**Work function of sheets that contain manganese: locating a target value**

Problem: which of 10 sheets that contain manganese has a work function of 5.58 eV, within 0.05 eV? The work function is calculated with PBEsol in VASP, one candidate at a time. From earlier calculations, the mean nearest-neighbour distance of every candidate is known. The values are:

| candidate | mean nearest-neighbour distance (Å) |
|---|---|
| Mn2GeO2 | 1.886 |
| MnS | 2.215 |
| MnFeTe2 | 2.545 |
| MnPTe3 | 2.514 |
| MnPSe3 | 2.302 |
| MnAlP2S6 | 2.150 |
| MnCrO4 | 1.898 |
| MnPS3 | 2.139 |
| MnTe | 2.532 |
| MnBrO | 2.132 |

Among sheets that contain manganese, a larger mean nearest-neighbour distance has mostly gone with a smaller work function in earlier results. The search uses this as a guide.

1. For MnPS3, the first candidate, the calculated work function is 5.15 eV.
2. To raise the result, MnCrO4 is taken next, with a smaller mean nearest-neighbour distance of 1.898 Å. It gives 7.03 eV.
3. Linear estimate: mean nearest-neighbour distance about 2.084 Å. Nearest remaining candidate: MnBrO, 2.132 Å. Result: 5.56 eV.

This crystal meets the target 5.58 eV within the tolerance, so it is the one sought. The search ends after three runs.